We calculate the surface energy of 11 films with (10-10) faces that contain copper one by one with PET-MAD-S 1.6 in UPET until one lands within 0.060 J/m² of 0.657 J/m².

The table below lists the mean nearest-neighbour distance of each candidate from earlier calculations.

```
candidate        crystal structure    film  mean nearest-neighbour distance (Å)
LiCu2Sn(10-10)            P6_3/mmc   3.6 Å                               2.4693
CuPt(10-10)                   R-3m   5.5 Å                               2.5456
CuPtSn2(10-10)               P-3m1   7.0 Å                               2.6293
AlCu(10-10)                   R-3m   5.6 Å                               2.4836
LiCdCu2(10-10)            P6_3/mmc   7.3 Å                               2.4900
Mg2Cu3Si(10-10)           P6_3/mmc   8.6 Å                               2.5305
MnCu(10-10)                   R-3m   4.2 Å                               2.2448
NiCuSb2(10-10)               P-3m1  10.5 Å                               2.5248
BaCu(10-10)               P6_3/mmc  11.7 Å                               2.8236
CuAu2Sn3(10-10)              P-3m1   3.7 Å                               2.6646
Al3Cu2(10-10)                P-3m1  10.8 Å                               2.4473
```

For films with (10-10) faces that contain copper, earlier results link a larger mean nearest-neighbour distance to a lower surface energy in most cases, and the search follows this trend.

The first candidate is LiCu2Sn(10-10), with a surface energy of 1.406 J/m². The result exceeds the target. We move to a larger mean nearest-neighbour distance and take CuAu2Sn3(10-10) (2.6646 Å), which yields 0.619 J/m². That value meets the target, which identifies this crystal and ends the search.